This search targets a density of states near the Fermi level of 0.39 states/eV per atom, within 0.05 states/eV per atom, among 10 crystals that contain indium. Each candidate is calculated separately with AM05 in SIESTA 5.4.2. Before the calculations, each crystal structure was relaxed with r2SCAN.

The mean atomic mass of each candidate is already known and listed below.

| candidate | structure | mean atomic mass (u) |
|---|---|---|
| Al2InPN2 | P3m1 | 38.0 |
| InNi3Cu3Sn | Pmm2 | 75.0 |
| AlGa2InP2N2 | P2 | 46.4 |
| LuInCo2 | Pmma | 101.9 |
| InNi3Pd3Sn | Pmm2 | 91.1 |
| Sr2VInO6 | P4/mmm | 43.7 |
| In4SbAs2N | Pmm2 | 93.1 |
| InWO4 | Cmmm | 60.4 |
| YInCo2 | Pmma | 80.4 |
| InNi3Au3Sn | Pmm2 | 125.1 |

For crystals that contain indium, a higher density of states near the Fermi level has mostly been found together with a higher mean atomic mass, and the selection relies on this.

1. The search begins with AlGa2InP2N2. Its calculated density of states near the Fermi level is 0.07 states/eV per atom.
2. The result falls short of the target. We turn to InWO4, whose mean atomic mass is higher at 60.4 u, and obtain 0.21 states/eV per atom.
3. Linear estimation gives a mean atomic mass of about 78.4 u for the target. Among the candidates left, YInCo2 lies nearest at 80.4 u, and its result is 1.41 states/eV per atom.
4. The value is too high. Next comes InNi3Cu3Sn, with a lower mean atomic mass of 75.0 u, giving 0.80 states/eV per atom.

Within the candidate set, the search yields no hit. The expected mean atomic mass of the wanted crystal, inferred from the results and the guiding rule, lies between 60.4 u and 75.0 u. No untried candidate falls in this range. The closest computed value is 0.21 states/eV per atom, for InWO4.